## Screening of crystals that contain germanium for a target mean nearest-neighbour distance

This section searches 13 crystals that contain germanium for a mean nearest-neighbour distance of 2.594 Å, within 0.040 Å. Calculations are done individually with SIESTA, using optB88-vdW.

The table below gives the mean atomic mass for each candidate.

```json
[
  {"candidate": "Mg3SiGe2P3N3 (P31m)", "mean atomic mass (u)": 31.8},
  {"candidate": "TaGe2 (P6_222)", "mean atomic mass (u)": 108.7},
  {"candidate": "NiPdPt2Ge4 (P2_1)", "mean atomic mass (u)": 105.7},
  {"candidate": "GeSb2Se4 (R3m)", "mean atomic mass (u)": 90.3},
  {"candidate": "Hf2SiGeO8 (I-4m2)", "mean atomic mass (u)": 48.8},
  {"candidate": "GeSnSe2 (Cmc2_1)", "mean atomic mass (u)": 87.3},
  {"candidate": "MgGeO3 (Cmcm)", "mean atomic mass (u)": 29.0},
  {"candidate": "Ti2SiGe (P-6m2)", "mean atomic mass (u)": 49.1},
  {"candidate": "Co4Si3Ge (P2_1)", "mean atomic mass (u)": 49.1},
  {"candidate": "Si3Ge3N8 (Imm2)", "mean atomic mass (u)": 29.6},
  {"candidate": "Ti3GeO8 (Cm)", "mean atomic mass (u)": 28.7},
  {"candidate": "PdPtGe2 (Pmc2_1)", "mean atomic mass (u)": 111.7},
  {"candidate": "GeBi2Te4 (R-3m)", "mean atomic mass (u)": 143.0}
]
```

For crystals that contain germanium, earlier results indicate that a higher mean atomic mass mostly goes with a larger mean nearest-neighbour distance. The next candidate is chosen on this basis.

1. First run: GeSnSe2, with a mean nearest-neighbour distance of 2.734 Å.
2. Too high. Moving to a lower mean atomic mass, the next run is Ti2SiGe (mean atomic mass 49.1 u), with a result of 2.609 Å.

The result matches the target, which identifies this crystal as the one sought and ends the search.